We look for a crystal among 13 crystals that contain silver with a volume per atom of 16.8 Å³. A result within 0.7 Å³ counts. Each candidate is calculated on its own with PET-MAD-S 1.6 in UPET. The mean atomic mass of each candidate is already known. It is listed below.

```json
[
  {"candidate": "LuNb4AgO12", "structure": "P-1", "mean atomic mass (u)": 47},
  {"candidate": "CuAgHgSnTe4", "structure": "C2", "mean atomic mass (u)": 125},
  {"candidate": "Ag3Sb", "structure": "Cu3Au type", "mean atomic mass (u)": 111},
  {"candidate": "NaLaZn2Ag2", "structure": "Cm", "mean atomic mass (u)": 85},
  {"candidate": "Cu3AgSe2", "structure": "R-3m", "mean atomic mass (u)": 76},
  {"candidate": "CuAgAuSn", "structure": "P3m1", "mean atomic mass (u)": 122},
  {"candidate": "Na2CuAgI4", "structure": "P-42m", "mean atomic mass (u)": 91},
  {"candidate": "Ga2CuAgSe4", "structure": "I-4", "mean atomic mass (u)": 78},
  {"candidate": "InAgAuSn", "structure": "P3m1", "mean atomic mass (u)": 135},
  {"candidate": "NaAgCl2", "structure": "R-3m", "mean atomic mass (u)": 50},
  {"candidate": "AlAgSeS", "structure": "Cc", "mean atomic mass (u)": 61},
  {"candidate": "Li3AgAuF5", "structure": "Imm2", "mean atomic mass (u)": 42},
  {"candidate": "BaAgBi", "structure": "P-6m2", "mean atomic mass (u)": 151}
]
```

The choice was guided by earlier results for crystals that contain silver. In that group, those with a higher mean atomic mass mostly have a larger volume per atom.

First we calculate Li3AgAuF5. It gives 10.7 Å³. The result is below the target. The next candidate should have a higher mean atomic mass. We choose Cu3AgSe2, at 76 u. It gives 17.1 Å³. That matches the target of 16.8 Å³ within the tolerance. The search ends with this crystal.